# Selection from crystals of space group P-43m by longitudinal speed of sound

Calculations with PET-OMAD-S (UPET) were run on one candidate after the other to find which of 13 crystals of space group P-43m has a longitudinal speed of sound of 5.107 km/s, with a tolerance of 0.200 km/s. Below, the candidates are listed together with their mean atomic mass, which is known beforehand.

| candidate | mean atomic mass (u) |
|---|---|
| Si3SnC4 | 31.4 |
| Ga3InAs4 | 78.0 |
| In4AsN3 | 72.0 |
| SiC7 | 14.0 |
| MgZn3Se4 | 67.0 |
| Si4GeC3 | 27.6 |
| Zn3HgSe4 | 89.1 |
| Li4Mg3ZnAs4 | 38.8 |
| HfTi3C4 | 46.3 |
| Cu4IBr3 | 77.6 |
| SiSn3C4 | 54.0 |
| Si3As4 | 54.8 |
| Cu3AsSe4 | 72.7 |

Among crystals of space group P-43m, a higher mean atomic mass has mostly gone with a lower longitudinal speed of sound in earlier results, and the choice of candidates follows this trend.

The first candidate is SiC7, with a calculated longitudinal speed of sound of 14.791 km/s. The value lies above the target. The search therefore moves to Zn3HgSe4, whose mean atomic mass of 89.1 u is higher, and obtains 3.836 km/s. The linear estimate based on the last two results is a mean atomic mass of about 80.4 u. Of the candidates not yet calculated, Ga3InAs4 (78.0 u) lies nearest and yields 4.369 km/s. Next, MgZn3Se4 is chosen, since its mean atomic mass of 67.0 u lies nearest to 62.6 u, where a straight line through the last two results meets the target. It gives 4.300 km/s. Contrary to the rule of thumb, the value for MgZn3Se4 lies further from the target, which indicates that the mean atomic mass alone does not decide the outcome. Since the value falls short, a candidate with a lower mean atomic mass comes next. That is Si3As4 (54.8 u), which gives 5.198 km/s. The search thus ends with this crystal, which meets the target within the tolerance.